## Finding the biaxial strain in the (0001) plane that gives ZnCd4Se2S3 (R3m) a chosen mean nearest-neighbour distance

The aim is to find the biaxial strain in the (0001) plane at which ZnCd4Se2S3 (R3m) has a mean nearest-neighbour distance of 2.536 Å, to within 0.001 Å. Each trial setting is calculated with r2SCAN using VASP 6.6.1. Runs are available at 0, +0.8, +1.6 and +2.4 % and at no other settings.

Starting at 0 %, we get a result of 2.529 Å. The value obtained so far is too low. Since stretching a crystal usually moves its atoms apart, the next run uses +0.8 %, which gives 2.533 Å. The linear estimate from the last two runs is about +1.40 %. The nearest setting we can use is +1.6 %, and it gives 2.538 Å. Since +0.8 % and +1.6 % are neighbours among the available settings and the target of 2.536 Å lies between their results, there is nothing further to try. Neither result is within the tolerance. The nearer one belongs to +1.6 %, at 2.538 Å. Interpolating linearly between them, the target would be met at roughly +1.28 %.